## Screening of crystals of space group I4mm by Debye temperature

Which of 12 crystals of space group I4mm has a Debye temperature of 308.3 K, within 20.0 K? Candidates were calculated one at a time with PET-OMat-S in UPET 0.3.1.

For each candidate the mean nearest-neighbour distance was known from earlier calculations, as listed in the following table.

```
candidate    mean nearest-neighbour distance (Å)
AlCuRu                                     2.555
ScAlGaN3                                   2.039
YCdPt                                      2.952
ZrTi2CN2                                   2.122
Ti2NbCN2                                   2.123
TiTaWC3                                    2.143
NbW2Si3Ge3                                 2.671
CoNiPt                                     2.523
AlIn3Co2Ni2                                2.625
Ti2VC2N                                    2.106
ZrTiNbN3                                   2.155
SrZn3Ga                                    2.750
```

The choice was guided by earlier results for crystals of space group I4mm, in which a larger mean nearest-neighbour distance mostly went with a lower Debye temperature.

SrZn3Ga came first and gave a Debye temperature of 223.9 K. The value was below the target. A smaller mean nearest-neighbour distance was needed, and AlIn3Co2Ni2, at 2.625 Å, gave 279.1 K. Drawing a straight line through the last two results gave a mean nearest-neighbour distance of about 2.559 Å. AlCuRu, at 2.555 Å, was closest among those left and gave 359.2 K. Search stopped after three runs. The results and the guiding rule placed the mean nearest-neighbour distance of the wanted crystal between 2.555 Å and 2.625 Å. No candidate left untried had a mean nearest-neighbour distance in that interval. Closest result: AlIn3Co2Ni2, with 279.1 K.